Tuning the biaxial strain in the (0001) plane to reach a chosen maximum zone-centre phonon frequency without LO shift in MoS2 (P6_3/mmc)

Which biaxial strain in the (0001) plane brings the maximum zone-centre phonon frequency without LO shift of MoS2 (P6_3/mmc) to 447 cm⁻¹? We accept anything within 1 cm⁻¹. To find out, we run rev-vdW-DF2 in Quantum ESPRESSO. Nothing between the listed points is computed. The available settings are -1.5, 0, +1.5 and +3 %.

At 0 %, the first run gives 461 cm⁻¹. We are above the target. To learn which way to move, we run at +1.5 %. The result is 454 cm⁻¹.

From a straight line through the last two runs, the target sits at roughly +3.0 %. Running at +3 %, the closest option, gives 447 cm⁻¹. That result falls inside the tolerance. The search ends here, with three runs in total.

Below is the full list of runs. Each row is one run, in the order it was made.

| strain (%) | max. phonon at Γ, no LO shift (cm⁻¹) |
|---|---|
| 0 | 461 |
| 1.5 | 454 |
| 3 | 447 |